Our question concerns BN (P-6m2): for which pressure is its lattice parameter c equal to 6.467 Å, within a tolerance of 0.030 Å? We answer it by calculation, using VASP 6.6.1 with r2SCAN+rVV10. It should be kept in mind that runs are possible at 0, 2, 4 and 8 GPa and at no other settings.

We begin at 2 GPa and obtain 6.206 Å.

The value so far is too low. We know that pressure usually shortens the lattice parameters, so the next setting to try is 0 GPa. It gives 6.449 Å.

With this result the target is met within the tolerance. In total the search required two runs.